The question for CsTlBr3 (cubic perovskite) is this: at which share of Br replaced by I does its mean nearest-neighbour distance come to 3.1774 Å, within 0.0100 Å? Calculations with PBE in GPAW 26.7.0 will tell us. We should keep in mind that runs are possible only at 0, 33.3, 66.7 and 100 %.

We begin at 100 %, where the calculation yields 3.4021 Å. A value that is too high at an end of the range tells us which way to go, since settings exist on one side only. The next step is 33.3 %, and this run gives 3.2350 Å. A straight line through the last two runs reaches the target at about 10 %. The nearest available setting is 0 %, which gives 3.1764 Å. Since this is within the tolerance of the target, the search ends at this point.

All of the runs described above appear in the table below, which keeps them in the order in which they were made.

| share replaced (%) | mean nearest-neighbour distance (Å) |
|---|---|
| 100 | 3.4021 |
| 33.3 | 3.2350 |
| 0 | 3.1764 |